The pressure at which the lattice parameter a of LaScO3 (P-6m2) reaches 5.850 Å, within 0.010 Å, was determined from vdW-DF-C09 calculations performed with SIESTA 5.4.2. No runs are possible at settings other than 0, 1.5, 3 and 6 GPa.

A value of 5.944 Å resulted from the initial run at 0 GPa.

The value obtained so far was too high. Since pressure usually shortens the lattice parameters, the search moved to 1.5 GPa, which gave 5.913 Å.

A straight line through the last two runs reaches the target at about 4.5 GPa. The nearest available setting, 6 GPa, gave 5.831 Å.

The target lies between the results at 1.5 GPa and 6 GPa, so 3 GPa was chosen next. It gave 5.885 Å.

No setting was found that meets the tolerance. The results for 3 GPa and 6 GPa, two neighbouring settings, lie on either side of 5.850 Å. With 5.831 Å, 6 GPa comes closest. Interpolating linearly between the two results gives an estimate of about 4.9 GPa.